## Finding a crystal with a target cohesive energy among crystals of two elements

The aim is to find which of 10 crystals of two elements has a cohesive energy of 5.5 eV/atom within 0.1 eV/atom. Calculations with PBEsol in VASP 6.6.1 treat the candidates one after the other. Before computing these values, we optimize the structures with AFQMC.

The table below lists the mean atomic mass, which we know in advance for all candidates.

```
candidate	structure	mean atomic mass (u)
CdTe	zinc blende	120.0
ZnTe	zinc blende	96.5
BeO	rock salt	12.5
MgO	zinc blende	20.2
AlN	zinc blende	20.5
PbF2	fluorite	81.7
MgSe	zinc blende	51.6
SrF2	fluorite	41.9
PbS	rock salt	119.6
MgO	rock salt	20.2
```

The choice of candidates follows a trend seen in earlier results for crystals of two elements. In these, a higher mean atomic mass usually comes with a lower cohesive energy.

The search begins with AlN, which yields 6.1 eV/atom.

This is too high, so we turn to a crystal with a higher mean atomic mass: SrF2, with a mean atomic mass of 41.9 u, gives 5.5 eV/atom.

This crystal fulfils the criterion, which concludes the search.